This search goes through 11 crystals that contain magnesium for a formation energy of −0.548 eV/atom, within 0.070 eV/atom. MACE-MPA-0 calculations in MACE treat one candidate at a time. Below is the volume per atom for each candidate, as found in earlier calculations.

<table>
<tr><th>candidate</th><th>volume per atom (Å³)</th></tr>
<tr><td>MgCuSn2H6 (Amm2)</td><td>14.1</td></tr>
<tr><td>Mg2Zn2SiSnO8 (Imm2)</td><td>11.0</td></tr>
<tr><td>MgZrAl2O6 (R32)</td><td>9.7</td></tr>
<tr><td>Mg2GeSnO6 (Cm)</td><td>12.2</td></tr>
<tr><td>Mg2ZnHgO4 (P4mm)</td><td>11.8</td></tr>
<tr><td>MgCu5O6 (P3m1)</td><td>11.7</td></tr>
<tr><td>Mg2Hg4SeS5 (P3m1)</td><td>26.5</td></tr>
<tr><td>Mg2HgS3 (P6_3mc)</td><td>24.5</td></tr>
<tr><td>Mg4TeS3 (Amm2)</td><td>25.9</td></tr>
<tr><td>Mg5Se2S3 (R3m)</td><td>24.9</td></tr>
<tr><td>MgSnS3 (Cm)</td><td>22.7</td></tr>
</table>

Earlier results for crystals that contain magnesium show that those with a larger volume per atom mostly have a higher formation energy. This guides the choice of candidate.

1. Starting with Mg2GeSnO6 gives −2.127 eV/atom.
2. That is too low, so the next candidate has a larger volume per atom: Mg5Se2S3, at 24.9 Å³. It gives −1.345 eV/atom.
3. The last result is too low. A larger volume per atom points to Mg2Hg4SeS5 (26.5 Å³), which gives −0.542 eV/atom.

This is the crystal that was looked for, so the search ends.